**The strain normal to the plane of Sr2HfRuO6 (I4/m) as a function of biaxial strain in the (100) plane**

For Sr2HfRuO6 (I4/m), the biaxial strain in the (100) plane is sought at which the strain normal to the plane equals 1.5 % to within 0.2 %. The calculations employ PBEsol and were run in VASP 6.6.1. The runs are restricted to -2, -1, +1 and +2 %, and no other settings are available.

The initial run was made at +1 % and produced −0.9 %. It is established that a crystal that is stretched in a plane usually gets thinner across it. Given that the value so far is too low, the next setting to examine is −1 %, and its result is 0.9 %.

A linear estimate from the last two results places the target at about −1.7 %. The run was made at −2 %, the closest setting available, and yielded 1.8 %. The search ends without a setting that satisfies the tolerance. The target of 1.5 % falls between the results for the adjacent settings −2 % and −1 %, and both remain outside the tolerance. Of these, −2 % comes closest, giving 1.8 %. A straight line between the two results would reach the target at about −1.7 %.